Which of these 17 crystals of space group Amm2 has a maximum zone-centre phonon frequency without LO shift of 389.8 cm⁻¹, within 20.0 cm⁻¹? The maximum zone-centre phonon frequency without LO shift is calculated with PBEsol in the unnamed plane-wave code, one candidate at a time.

The table below gives the known mean atomic mass of each candidate.

```
candidate    mean atomic mass (u)
B4Sb3As                     60.43
Al3InN4                     31.47
SrTi2PbO6                   48.65
Ti3SiN2                     33.28
Ba2TiPbO6                   62.57
V2Si3Ge                     43.13
GaIn3BiAs3                 105.99
Ba2ZrTiO6                   50.97
HfTi3N2                     58.35
Ta3NbO10                    56.84
Ta2VN3                      75.81
La2ZnSi                     92.82
Sr2ZrSnO6                   48.12
Nb3CN2                      53.12
WMoSi2Ge2                   80.20
NiPdSi                      64.40
Al2In2BiAs3                 89.67
```

For crystals of space group Amm2, earlier results point to a rule: a higher mean atomic mass usually means a lower maximum zone-centre phonon frequency without LO shift. That guides the choice of candidates.

Starting with Al2In2BiAs3, we get 334.1 cm⁻¹.

That is too low, so next comes a crystal with a lower mean atomic mass: WMoSi2Ge2, at 80.20 u. It gives 377.1 cm⁻¹.

So this is the crystal we were looking for.